### Selecting from films with (110) faces that contain oxygen by band gap

The task: find one of 10 films with (110) faces that contain oxygen whose band gap is 2.2 eV, within 0.1 eV. We calculate candidates one by one with PBE in GPAW. The table below shows the mean nearest-neighbour distance for each candidate, taken from earlier calculations.

\begin{tabular}{lrrr}
\hline
candidate & crystal structure & film & mean nearest-neighbour distance (Å) \\
\hline
SnSiO4(110) & C222\_1 & 15.8 Å & 1.7033 \\
HfSiO4(110) & I4\_1/amd & 4.7 Å & 1.7453 \\
Mg2As2O7(110) & C2/m & 10.3 Å & 1.7762 \\
HfSnO4(110) & I4\_1md & 7.3 Å & 2.0210 \\
HfO2(110) & I4\_1/amd & 5.7 Å & 1.9731 \\
BiVO4(110) & I4\_1/amd & 7.8 Å & 1.8311 \\
Al2O3(110) & C2/m & 11.4 Å & 1.7806 \\
SiO2(110) & C222\_1 & 4.4 Å & 1.6476 \\
NbNO(110) & I4\_1md & 8.4 Å & 1.8762 \\
TaAlO4(110) & C2/m & 7.2 Å & 1.8076 \\
\hline
\end{tabular}

The choice follows a trend from earlier results for films with (110) faces that contain oxygen: a larger mean nearest-neighbour distance mostly comes with a smaller band gap.

The search begins with HfSiO4(110), at a band gap of 3.9 eV. The result lies above the target. The next candidate needs a larger mean nearest-neighbour distance. We take NbNO(110) (1.8762 Å) and get 1.7 eV. The last two results give a linear estimate: a mean nearest-neighbour distance of about 1.8465 Å. We take BiVO4(110), at 1.8311 Å, as the nearest remaining candidate. It gives 2.2 eV. This is the crystal we are looking for, so the search ends.